Among 12 crystals of four elements, I look for one with a reflectance at 589 nm of 22.19 %, within 1.00 %, calculating one candidate at a time with PBEsol in VASP. We already have the band gap for every candidate from earlier calculations. They are:

| candidate | structure | band gap (eV) |
|---|---|---|
| ZnIn2SnSb4 | Amm2 | 0.000 |
| Zr2HfTiN2 | Amm2 | 0.000 |
| Sc2AlAg3O6 | C2/m | 1.973 |
| CuSeCN | P6_3mc | 1.822 |
| TaAlPb2O6 | P4/mmm | 1.414 |
| GaBSbAs | Pmm2 | 0.000 |
| SrCaSn2O6 | P4/mmm | 1.485 |
| AlGa4In3Sb8 | Pm | 0.000 |
| GaInAu2S4 | I-42m | 0.000 |
| BaHfP2O8 | P-3m1 | 4.461 |
| Cu2HgGeTe4 | I-42m | 0.000 |
| Hf2FeNiO6 | R3 | 0.000 |

I let earlier results for crystals of four elements guide the choice. In those, the reflectance at 589 nm is mostly lower where the band gap is larger.

For BaHfP2O8, the first candidate, the reflectance at 589 nm comes out at 8.40 %.

The result falls short, so a crystal with a smaller band gap comes next. For Sc2AlAg3O6 (1.973 eV) I get 22.51 %.

Sc2AlAg3O6 meets the target with 22.51 %, after two runs.